Matching a given Young's modulus among crystals of space group F-43m

Among 11 crystals of space group F-43m, the one with a Young's modulus of 157.6 GPa, within 4.0 GPa, is sought. Candidates are calculated one after another with PET-OMAD-S, using UPET 0.3.1. For each candidate, the mean nearest-neighbour distance has been determined in earlier calculations:

```
candidate  mean nearest-neighbour distance (Å)
MgIn4CdS8                               2.5288
Li2InPd                                 2.7334
Li2MgCd                                 2.8942
GeSn14C                                 2.5897
TiNbMo2                                 2.7361
Na2LiPb                                 3.1815
Li2CdAg                                 2.8019
ZrAl2Ru                                 2.7386
ZnSnN2                                  2.0392
Li2AuSn                                 2.7852
Li2AgSn                                 2.8057
```

Among crystals of space group F-43m, earlier calculations indicate that those with a larger mean nearest-neighbour distance generally have a lower Young's modulus, and the selection was made on this basis.

The search begins with GeSn14C, which gives 46.4 GPa.

The value falls short of the target. The next candidate therefore has a smaller mean nearest-neighbour distance: ZnSnN2, at 2.0392 Å, which gives 156.0 GPa.

This crystal is therefore the one sought.